The search covers 11 crystals of space group P-4m2 that contain sulfur, with the aim of finding a density of 3.458 g/cm³ (tolerance 0.100 g/cm³). Candidates were calculated one after another with PET-MAD-S 1.6 in UPET. Each candidate is listed below with its mean atomic mass, which was available before the search.

```
candidate  mean atomic mass (u)
Mg4Te3S                    64.0
HfSnS4                     70.9
ZrSnS4                     56.4
HfTiS4                     59.1
HgPbS2                    118.0
Zn6Te5S                    88.5
Cd6Te5S                   112.0
Cd4Te3S                   108.1
MgHgS2                     72.3
MgCdS2                     50.2
Hg6Te5S                   156.1
```

The choice of candidates relied on earlier results for crystals of space group P-4m2 that contain sulfur, in which the density is mostly higher where the mean atomic mass is higher.

For Zn6Te5S, the first candidate, the calculated density is 5.464 g/cm³.

This is above the target, so a crystal with a lower mean atomic mass was chosen next: MgCdS2, whose mean atomic mass is 50.2 u. It gives 3.480 g/cm³.

The result matches the target of 3.458 g/cm³ within the tolerance, so this is the crystal sought.